At which strain along [100] under uniaxial stress does Cd3TeS2 (Cmc2_1) have a band gap of 1.722 eV, within 0.006 eV? To find out, we run HSE06@PBE calculations in GPAW at several settings. All structures had been relaxed with r2SCAN before the properties were calculated with a different method. Here the available settings are 0, +1.2, +2.4 and +3.6 %, and results exist for no others.

Starting at 0 %, the result is 1.766 eV. We started at one end of the available settings, and the value there is too high. Only the settings on the opposite side can help, so the next run uses +2.4 % and yields 1.701 eV. On a straight line through the last two points, the target lies at about +1.6 %. The closest setting we can use is +1.2 %, and there the result is 1.733 eV. The search therefore stops without success. The results for +1.2 % and +2.4 %, two neighbouring settings, enclose 1.722 eV, but neither is within the tolerance. We report +1.2 % as the closest, with 1.733 eV, and note that a straight line between the two results reaches the target at about +1.6 %.